# PtRh (P4/mmm): reaching a target density of states near the Fermi level by varying the biaxial strain in the (110) plane

For PtRh (P4/mmm), the biaxial strain in the (110) plane is changed until the density of states near the Fermi level comes to 1.670 states/eV per atom, within 0.005 states/eV per atom. Method: PBEsol. Program: VASP. Runs are available only at -1.6, -0.8, 0, +0.8 and +1.6 %.

Starting at +1.6 % gives 1.775 states/eV per atom. Since the first value was too high and came from an end setting, the search can only move one way. It moves to 0 %, which gives 1.719 states/eV per atom. A linear estimate from the last two runs puts the target at about -1.40 %. The next run is at -1.6 %, the nearest setting. Result: 1.670 states/eV per atom. This meets the target of 1.670 states/eV per atom. No further runs.

For reference, the table repeats all runs in the order they were carried out.

```
strain (%),DOS within 0.2 eV of the Fermi level (states/eV per atom)
1.6,1.775
0,1.719
-1.6,1.670
```